To find the biaxial strain in the (0001) plane at which PtO2 (CdI2 type) has a band gap of 1.03 eV (within 0.01 eV), calculations were run with LDA using Elk. Before these calculations, all structures were relaxed with a different method, PBE+D3(BJ). The data set contains runs for 0, +1.2, +2.4 and +3.6 %, and for no other settings.

At +3.6 %, the first calculation gives 0.93 eV.

The first run used a setting at one end of the available range, and its value came out too low. Only settings on one side of it remain, so the next run uses +1.2 %. It gives 1.12 eV.

A linear estimate from the last two runs gives about +2.3 %. The next run is therefore at +2.4 %, the nearest available setting, and the result is 1.03 eV.

Since this falls within the tolerance, the search is complete.